For WMo3Se3S5 (Cm) we are looking for the biaxial strain in the (100) plane that gives a band gap of 1.152 eV, with a tolerance of 0.020 eV. The calculations use GFN1-xTB in tblite 0.8.0. We took the structures as relaxed with PBE+D3(BJ) and did not relax them again. Keep in mind that runs are possible only at 0, +0.8, +1.6 and +2.4 %, and at no other setting.

At 0 %, our first calculation comes out at 1.569 eV. Starting at the edge of the available settings gave a value above what we want. Nothing lies past that edge, so the search can only continue inward, with +0.8 %. That run gives 1.420 eV. A straight line through the last two runs reaches the target at about +2.24 %. The nearest setting we can use is +2.4 %, and it gives 1.139 eV. This result is close enough to the target of 1.152 eV, which ends the search.

Laid out in order, the runs look like this.

| strain (%) | band gap (eV) |
|---|---|
| 0 | 1.569 |
| 0.8 | 1.420 |
| 2.4 | 1.139 |